## Matching a target mean nearest-neighbour distance in WMoSe2S2 (R3m) by varying the pressure

The question here is at which pressure the mean nearest-neighbour distance of WMoSe2S2 (R3m) reaches 2.4451 Å, within 0.0005 Å. We answer it with PBE+D3(BJ) calculations in VASP 6.6.1. The available settings for this search are 0, 1, 2 and 3 GPa, so the answer has to be taken from these alone.

Starting at 3 GPa, we obtain 2.4380 Å.

With the value too low, the choice of the next setting follows from the fact that pressure usually brings the atoms closer together. Accordingly, 1 GPa is tried next, and it yields 2.4448 Å.

This is within the tolerance of the target, so the search ends here.